**Adjusting the biaxial strain in the (001) plane to reach a target strain normal to the plane in In2AsP (P-4m2)**

We look for the biaxial strain in the (001) plane at which In2AsP (P-4m2) has a strain normal to the plane of 2.9 %. A result within 0.3 % of this counts as a match. All runs use PBE in CP2K 2026.2. It helps to know from the start that runs are possible only at -3, -1.5, +1.5 and +3 % and at no setting in between.

To start, we run the calculation at +3 %. It gives -3.3 %. The value so far is too low. We know that a crystal that is stretched in a plane usually gets thinner across it, so the next setting should lie on the side this points to. We try -1.5 %, which gives 1.6 %.

The last two runs define a straight line, and that line reaches the target near -2.7 %. The closest setting on offer is -3 %. It gives 3.1 %. This is within the tolerance, so we stop. In total the search needed three runs.